For 10 crystals that contain silicon, the task is to find one whose effective electron mass equals 0.489 mₑ within 0.010 mₑ, by calculating the effective electron mass of single candidates in VASP 6.6.1 with PW91. All structures were relaxed beforehand with PBEsol, and these geometries were kept for the present calculations. Earlier calculations provide the minimum direct gap for every candidate, as shown below.

```
candidate	structure	minimum direct gap (eV)
Ti2Pt2SiGe	R3m	1.188
Zn4SiS6	Cc	1.711
MgZnSi2O6	R3	4.826
Si2CO6	C222	6.186
SiO2	C2/c	5.758
Si3GeC2	C222_1	0.325
SnSiO4	C2/m	2.749
ZrSiO4	P2_1	2.464
Sr2Ca2SiGe	Pmn2_1	0.413
Y2HfSiO7	Cm	4.896
```

In earlier results for crystals that contain silicon, the minimum direct gap and the effective electron mass mostly rise together: a larger minimum direct gap goes with a larger effective electron mass. This trend is used in selecting the next candidate.

Si2CO6 was calculated first and yielded 0.551 mₑ. Since the value was above the target, SiO2 was tried next, with a smaller minimum direct gap of 5.758 eV. The result was 0.550 mₑ. As the last result is too high, Y2HfSiO7, with a smaller minimum direct gap (4.896 eV), was calculated next and gave 0.486 mₑ. The result lies within the tolerance, and the crystal is taken as the one that was looked for.